Finding the strain along [001] under uniaxial stress that gives ScTaO4 (Pnc2) the wanted uniaxial stress

At what strain along [001] under uniaxial stress does the uniaxial stress of ScTaO4 (Pnc2) come to −1.3 GPa, within 0.3 GPa? This is settled by calculations with SIESTA using PBE. Only the settings -1.6, -0.8, +0.8 and +1.6 % are accessible to the calculations, which restricts the comparison to these points.

Starting at +1.6 %, one obtains 2.6 GPa. The result so far was too high, and since more stretching needs more tensile stress, the next run used +0.8 %, which gave 1.3 GPa. On a linear estimate the target lies at about −0.80 %, and at −0.8 %, the nearest setting available, one obtains −1.3 GPa. The result is therefore close enough to the target, and the search concluded after three runs.

Taken together, these calculations are summarized below in the order in which they were made.

```
strain (%)  uniaxial stress (GPa)
1.6                           2.6
0.8                           1.3
−0.8                         −1.3
```